## The strain along [001] under uniaxial stress at which In2O3 (C2/m) reaches the wanted uniaxial stress

The question was at which strain along [001] under uniaxial stress the uniaxial stress of In2O3 (C2/m) reaches -0.61 GPa, to within 0.10 GPa. I've tried to answer it with PBEsol calculations in VASP. The set-up only allows runs at -1, -0.5, +0.5 and +1 %, so I can't check any intermediate values.

Starting at +1 %, I obtained 1.17 GPa.

Because more stretching needs more tensile stress, a value that is too high tells you which side of the range to search. I therefore went to +0.5 % and got 0.59 GPa.

Fitting a straight line to the last two runs points to about -0.53 %. The run at -0.5 %, as close to that as the settings allow, gave -0.62 GPa.

That falls within the tolerance, so no further runs were needed.